Finding the strain along [100] under uniaxial stress at which MnAlGe (P4/nmm) attains a chosen transverse strain

Using PET-OMat-S in UPET, I searched for the strain along [100] under uniaxial stress at which the calculated transverse strain of MnAlGe (P4/nmm) equals 0.34 % to within 0.03 %. Calculations can be carried out only at the following settings: -1, -0.5, +0.5 and +1 %.

The first run, at +0.5 %, gave -0.17 %. The value obtained so far was too low. Since a crystal that is stretched in one direction usually shrinks across it, I chose -0.5 % as the next setting, which gave 0.18 %. From a linear estimate through the last two points, the target should lie at roughly -0.96 %. I chose -1 % as the nearest available setting, which gave 0.36 %. This is close enough to 0.34 % to fall within the tolerance, so no further runs were needed.

Below, each of the runs described above appears in the order in which I performed it.

```
strain (%)  transverse strain (%)
0.5                         -0.17
-0.5                         0.18
-1                           0.36
```